Among 8 crystals that contain phosphorus, I want one whose minimum direct gap is 0.64 eV, within 0.09 eV. I run MS2 in GPAW 26.7.0, one candidate after another. I relaxed all crystal structures with PBEsol before these calculations.

The mean atomic mass of each candidate is already known:

| candidate | structure | mean atomic mass (u) |
|---|---|---|
| Al2GaP3 | P3m1 | 36.10 |
| In3SbP2 | I-4m2 | 88.03 |
| In3AsP2 | P3m1 | 80.22 |
| Al3AsP2 | P3m1 | 36.30 |
| GaAlP2 | R3m | 39.66 |
| Al2GaInSbAsP2 | Pm | 62.14 |
| Ga3AsP2 | P3m1 | 57.67 |
| B3AsP2 | P3m1 | 28.22 |

For crystals that contain phosphorus, I know from earlier results that the minimum direct gap is mostly smaller when the mean atomic mass is higher. I pick candidates accordingly. The first calculation, for In3SbP2, gives 0.27 eV. Too low a result was obtained, and the next candidate, Al2GaInSbAsP2, was picked for its lower mean atomic mass of 62.14 u. Its result is 0.69 eV. This is the crystal I was looking for.